Wanted is the pressure at which the effective hole mass of Nb2SnO6 (P-3m1) comes to 1.51 mₑ, give or take 0.01 mₑ. The answer comes from calculations with PBEsol in Quantum ESPRESSO. Results can be obtained at 0, 2, 4 and 6 GPa only.

The first run, at 0 GPa, gives 1.59 mₑ. The first run used a setting at one end of the range. Its value was too high. Only settings on one side remain. The next run uses 2 GPa. It gives 1.51 mₑ. This lies within the tolerance. The search ends after two runs.